We want the share of Al replaced by Ga at which AlN (rock salt) has a mean nearest-neighbour distance of 2.09 Å, within 0.01 Å. To find it, runs are made with PBEsol in Quantum ESPRESSO. The choice of settings is limited to 0, 25, 50, 75 and 100 %, and no further values can be calculated.

The search starts at 50 %. The result there is 2.07 Å.

The result falls short of the target, but it does not tell us which way to go. A second run at 100 % gives 2.11 Å.

The last two points, joined by a straight line, reach the target at about 75 %. The closest available setting, 75 %, gives 2.09 Å.

Since this is close enough to 2.09 Å, the search ends at this point.